Screening crystals that contain niobium for a target shear modulus

Among 12 crystals that contain niobium, one with a shear modulus of 55.3 GPa within 6.0 GPa is sought. PET-OMAD-S calculations in UPET, one candidate at a time.

Known formation energies of the candidates, taken from earlier calculations, are listed below.

```
candidate              formation energy (eV/atom)
TaNb2N3 (R32)                             -1.3561
TaNb3Bi2P2 (Pmm2)                         -0.2774
YNbSi2 (Pmc2_1)                           -0.7003
Ta2NbWGe8 (Pmmm)                          -0.2243
NbRuSi (half-Heusler)                     -0.3301
HfNb3C4 (P-43m)                           -0.0531
TaNbC2 (R-3m)                             -0.6643
MgNb3 (Pm-3n)                              0.2391
TiNbSi2Ge2 (C2)                           -0.5626
Nb8CN7 (C2/m)                             -1.2590
TaNbN2 (Pmc2_1)                           -0.9143
TaNbCu6S8 (P-42m)                         -0.6263
```

Previous results for crystals that contain niobium mostly pair a higher formation energy with a lower shear modulus, and candidates are chosen accordingly. Starting with TiNbSi2Ge2: shear modulus 104.7 GPa. The value is above the target, so the next candidate has a higher formation energy. This is Ta2NbWGe8 (-0.2243 eV/atom), which gives 109.3 GPa. For Ta2NbWGe8 the value went the wrong way, so formation energy is not the only factor. Continuing. We are above the target, so we look for a higher formation energy. The choice falls on MgNb3, with 0.2391 eV/atom, which gives 21.8 GPa. The last two results, joined linearly, point to a formation energy of about 0.0617 eV/atom. Of those left, HfNb3C4 is closest (-0.0531 eV/atom). Result 57.1 GPa. This crystal is the one looked for, and the search ends here.